The goal is to find the share of Mg replaced by Ca that brings the lattice parameter a of MgCl2 (CdI2 type) to 3.6302 Å, with a tolerance of 0.0200 Å. Each run is a PET-MAD-S 1.6+D3(BJ) calculation in UPET. The settings you can choose from are 0, 25, 50, 75 and 100 %, and nothing in between can be run.

We start at 75 % and get 3.9589 Å. We are above the target. To find out which direction helps, we run at 25 % as well, which gives 3.7344 Å. From a straight line through the last two points, the target should lie near 2 %. The closest setting we can use is 0 %, and there the result is 3.6208 Å. That meets the target of 3.6302 Å within the tolerance, and the search ends.